This entry documents a search for the biaxial strain in its plane at which Sb2TeSeS (single layer) attains a mean nearest-neighbour distance of 2.9040 Å (tolerance 0.0020 Å), using MACE-MPA-0 in MACE. Calculations are available only at the following settings: 0, +1.5, +3 and +4.5 %.

The run at +4.5 %, the first of the series, gives 2.9141 Å. As stretching a crystal usually moves its atoms apart, and the value obtained so far was too high, the search continued with +1.5 %. The result was 2.8922 Å. A straight line through the last two runs reaches the target at about +3.1 %. The nearest available setting is +3 %, which gives 2.9029 Å. This value lies within the tolerance of the target, and the search stops after three runs.